Here we search among crystals. There are 14 crystals that contain gallium to choose from. We want a mean nearest-neighbour distance of 2.20 Å (within 0.03 Å). Each calculation uses the unnamed code with r2SCAN and covers one candidate.

The mean atomic mass needs no new calculation. Here are the known values for all candidates.

\begin{tabular}{lrr}
\hline
candidate & structure & mean atomic mass (u) \\
\hline
Ga3PN2 & P-1 & 45 \\
AlGaAu2O4 & R-3m & 69 \\
GaBP2 & R3m & 36 \\
La3Eu3Ga2O10 & Fmm2 & 65 \\
Sr2GaSbO6 & I4/m & 46 \\
AlGaInSb3 & Imm2 & 96 \\
Al4Ga4SiGe3O20 & P1 & 30 \\
AlGa3Cd4As4S4 & R3m & 70 \\
AlGaIn3Sb5 & R3m & 105 \\
ZnGaN2 & P-4m2 & 41 \\
V3Ga & Pm-3n & 56 \\
Y3Ga2InN6 & Cm & 50 \\
YGaO3 & R32 & 41 \\
AlGaCo2 & P4/mmm & 54 \\
\hline
\end{tabular}

Among crystals that contain gallium, a higher mean atomic mass mostly goes with a larger mean nearest-neighbour distance. This guides our choice.

We begin with AlGa3Cd4As4S4. Its calculated mean nearest-neighbour distance is 2.41 Å.

Above the target, so the next candidate should have a lower mean atomic mass. AlGaCo2, at 54 u, gives 2.45 Å.

With AlGaCo2, we got further from the target, not closer. The rule of thumb failed here. Other factors matter besides the mean atomic mass. The search continues. Since the value exceeds the target, the next candidate should have a lower mean atomic mass. This is ZnGaN2, at 41 u, which yields 1.94 Å.

With the result below the target, the search moved to Y3Ga2InN6, whose mean atomic mass is higher at 50 u, and obtained 2.20 Å.

This crystal meets the target, 2.20 Å, and we stop after four runs.